The question is at which strain along [11-20] under uniaxial stress the minimum direct gap of Ge2Sb2Te5 (P-3m1) reaches 0.15 eV, within 0.01 eV. Calculations with LDA in GPAW answer it. The structures used here come from an earlier relaxation with rev-vdW-DF2. Each run must use one of the settings 0, +1, +2 and +3 %.

A first calculation at +2 % yields 0.20 eV. The result is too high. A second point is needed to find the direction. At +3 % the value is 0.15 eV. The result matches the target of 0.15 eV within the tolerance. The search stops after two runs.